For Si4GeSn (Imm2), the question is which biaxial strain in the (001) plane gives a maximum zone-centre phonon frequency without LO shift of 460 cm⁻¹ within 1 cm⁻¹. Each run is a PET-OMat-S calculation in UPET. The answer is limited to the computed settings, which are -2.25, -1.5, -0.75 and 0 %.

The first run, at 0 %, gives 451 cm⁻¹. A value below the target at the end of the range leaves only one direction open. The run with -1.5 % comes next and gives 460 cm⁻¹. This satisfies the tolerance. No more settings are tried.